We seek, among 9 crystals that contain chlorine, one with a band gap of 1.72 eV (tolerance 0.20 eV). Candidates are calculated one by one with vdW-DF-cx in SIESTA. The following table lists the volume per atom for each candidate, taken from earlier calculations.

| candidate | volume per atom (Å³) |
|---|---|
| Cs2NaLaCl6 (P4/mmm) | 34.411 |
| Mn2PCl (P4mm) | 18.611 |
| MnCl2 (C2/m) | 21.459 |
| CsRbCl2 (P4/mmm) | 31.009 |
| AlAgPCl (R3m) | 19.393 |
| CaTiCl2O2 (Pmm2) | 18.516 |
| CsPbCl3 (cubic perovskite) | 36.388 |
| LiNbCl6 (R-3) | 22.721 |
| LiCl (wurtzite) | 21.428 |

For crystals that contain chlorine, earlier results show the band gap is mostly larger where the volume per atom is larger. That points the way.

We begin with CaTiCl2O2, which gives 1.37 eV. Too low. We therefore take AlAgPCl, whose volume per atom is larger (19.393 Å³), and obtain 0.00 eV. The result for AlAgPCl moved away from the target, against the rule of thumb, so the volume per atom is not all that counts. The search continues. Since the value falls short of the target, we choose a larger volume per atom: LiNbCl6 (22.721 Å³), which gives 1.93 eV. Linearly, the target corresponds to a volume per atom of about 22.359 Å³. Among the remaining crystals, MnCl2, with 21.459 Å³, is nearest. It gives 1.83 eV. That is close enough to the target, so this crystal is the answer.